# Which of the crystals that contain zirconium has the wanted band gap

Which of these 10 crystals that contain zirconium has a band gap of 4.1 eV, within 0.2 eV? To find out, we calculate the band gap candidate by candidate, with r2SCAN in VASP. Before starting, it helps to recall the mean nearest-neighbour distance of the candidates, known from earlier calculations:

```
candidate           mean nearest-neighbour distance (Å)
Zr2HfSiO8 (Cm)                                   1.9158
ZrAl (Cmcm)                                      2.7638
Zr2SnPb3O9 (Cm)                                  2.1155
Zr3HfC4 (C2/m)                                   2.3372
ZrS2 (I4_1/amd)                                  2.5430
Zr4SeC2S (P-3m1)                                 2.4366
YSc3ZrHfO10 (Cm)                                 2.0634
Zr3Hf4TiO4 (Cm)                                  2.2656
ZrHf3C4 (R-3m)                                   2.3228
Zr3HfSn4S16 (P2/m)                               2.5572
```

Earlier results for crystals that contain zirconium show that those with a larger mean nearest-neighbour distance mostly have a smaller band gap. We use this to guide the choice of candidates.

The first candidate is Zr3Hf4TiO4, and its band gap comes out as 0.0 eV.

We are below the target, and a crystal with a smaller mean nearest-neighbour distance comes next: Zr2HfSiO8, at 1.9158 Å. Its result is 4.0 eV.

Since this falls within the tolerance, this crystal is the answer, found after two runs.